To find which of 13 films that contain zirconium reaches a density of states near the Fermi level of 0.787 states/eV per atom within 0.030 states/eV per atom, the candidates are calculated one by one with PBEsol in VASP 6.6.1.

Values of the mean nearest-neighbour distance, known from earlier calculations, are collected below for all candidates.

| candidate | crystal structure | film | mean nearest-neighbour distance (Å) |
|---|---|---|---|
| ZrNi(010) | Cmcm | 4.9 Å | 2.5772 |
| Zr3TiZnPt(100) | – | 11 Å, Ti at the surface | 2.6968 |
| Zr2CN(11-20) | R-3m | 6.5 Å | 2.1524 |
| Zr2HfCN2(010) | Imm2 | 9.1 Å | 2.1939 |
| ZrSi(001) | Pnma | 5.3 Å | 2.5543 |
| Zr2Hf3N5(010) | Immm | 6.8 Å | 2.1914 |
| ZrTiN(100) | Pmn2_1 | 4.7 Å | 2.0149 |
| ZrCo2Sn(110) | Heusler | 6.6 Å | 2.5709 |
| ZrVNi4(100) | C2/m | 11.7 Å | 2.4622 |
| ZrWSi(010) | Ima2 | 6.2 Å | 2.5090 |
| ZrN(11-20) | NiAs type | 11.1 Å | 2.2004 |
| ZrRuP(010) | Pnma | 7.7 Å | 2.4619 |
| ZrHfIn2(010) | P2_1/m | 6.1 Å | 2.9044 |

Within films that contain zirconium, earlier results show that the density of states near the Fermi level is mostly higher where the mean nearest-neighbour distance is larger. This tendency guides the selection.

For Zr2CN(11-20), the first candidate, the density of states near the Fermi level comes out as 0.503 states/eV per atom. The result is too low, so the next candidate should have a larger mean nearest-neighbour distance: ZrRuP(010), at 2.4619 Å, which gives 0.706 states/eV per atom. The last two results, joined by a straight line, point to a mean nearest-neighbour distance of about 2.5854 Å. With 2.5772 Å, ZrNi(010) comes closest of the remaining candidates. Its result is 1.021 states/eV per atom. A straight line through the last two results puts the target at a mean nearest-neighbour distance of about 2.4915 Å. Of the candidates left, ZrWSi(010) comes nearest at 2.5090 Å, and it gives 1.166 states/eV per atom. With ZrWSi(010), the result departs from the target rather than approaching it, so mean nearest-neighbour distance does not account for everything. The search proceeds. Since the value is too high, a crystal with a smaller mean nearest-neighbour distance is chosen next. This is ZrVNi4(100), with 2.4622 Å, and it gives 0.794 states/eV per atom. With this result inside the tolerance, the search among crystals ends after five runs.